Here we search 16 crystals that contain magnesium for one with a density of 5.0 g/cm³, with a tolerance of 0.2 g/cm³. Each step is a PBEsol calculation in VASP for a single candidate.

We already have the mean atomic mass for all the candidates, as listed here.

```
candidate	mean atomic mass (u)
SrMgO2 (P4/mmm)	36
MgSc4NiO8 (F-43m)	28
Mg2Ag2CS (P4mm)	51
MgPb3O4 (P4/mmm)	89
Mg3CdSeS3 (P3m1)	45
Mg3SiO (Imma)	23
MgGeO3 (Cm)	29
Mg14VGa (Amm2)	29
MgZnCd4S6 (P3m1)	61
Mg2Cd2TeS3 (P3m1)	62
MgPb2SeS2 (I4/mmm)	97
MgCd7Te2Se2S4 (Pm)	85
Mg2ZnCdO4 (P4mm)	36
Mg2Pb (CdI2 type)	85
Mg6GaCu (Amm2)	35
MgCdSeS (Cm)	62
```

Among crystals that contain magnesium, earlier results show that the density is mostly higher when the mean atomic mass is higher. This guides our choice of candidate. Starting with Mg14VGa, we get a density of 2.3 g/cm³. The result is below the target. Following the rule of thumb, we move to a higher mean atomic mass and choose Mg2Cd2TeS3 (62 u), which gives 4.0 g/cm³. Too low. The next candidate should have a higher mean atomic mass, so we take MgCd7Te2Se2S4, at 85 u, and get 5.1 g/cm³. This is within the tolerance of the target, so this crystal is the one we were looking for.